We want to find the biaxial strain in the (110) plane at which TiSiC2 (P-4m2) has a volume per atom of 11.47 Å³, give or take 0.02 Å³. To get there, we run PET-MAD-S 1.6 in UPET. Keep in mind that the choices are -2.4, -1.6, -0.8 and 0 %. We can't do a run at any other setting.

The first run, at −1.6 %, gives 11.51 Å³.

So far the result is too high. The physics helps here: stretching a crystal usually gives it more volume. Following that, we pick −2.4 %, which comes out at 11.42 Å³. At this point there's nothing left to try: −2.4 % and −1.6 % are neighbours, 11.47 Å³ lies between their results, and both are outside the tolerance. The nearer one is −1.6 %, giving 11.51 Å³. A linear estimate places the target at about −1.96 %.